We want the biaxial strain in the (0001) plane at which ZnSnO3 (R32) has a minimum direct gap of 1.09 eV. A deviation of up to 0.01 eV is acceptable. The calculations use PBEsol+D3 in SIESTA 5.4.2. Runs are available only at -2, -1, 0, +1 and +2 %.

The search starts at +2 %, which gives 1.05 eV. The search starts at the edge of the range of settings. That first value is already too low. So every remaining candidate lies on one side. Next comes +1 %. The result is 1.10 eV. The result is close enough to 1.09 eV. The search is complete after two runs. To hit exactly 1.09 eV, interpolation suggests a setting of about +1.20 %.